For YNbSi2O8 (I-4), we look for the biaxial strain in the (001) plane that brings the minimum direct gap to 2.85 eV, to within 0.02 eV, using PBE calculations in SIESTA. For this, the options are -3.6, -2.4, -1.2 and 0 %, with nothing outside that list.

The search opens with a run at 0 %. The result is 2.68 eV.

Run one used an extreme setting, and its value was too low. That leaves settings on one side only, and −1.2 % comes next, giving 2.79 eV.

Drawing a straight line through the last two results puts the target near −1.9 %. We run the nearest available setting, −2.4 %, and get 2.90 eV.

None of the available settings works. Results for −2.4 % and −1.2 % lie on either side of 2.85 eV, and there is no setting in between. Of the two, −2.4 % is closer at 2.90 eV, and a straight-line estimate reaches 2.85 eV at about −1.9 %.

All of the runs above appear in the following table, in order of execution.

```
strain (%)  minimum direct gap (eV)
0                              2.68
−1.2                           2.79
−2.4                           2.90
```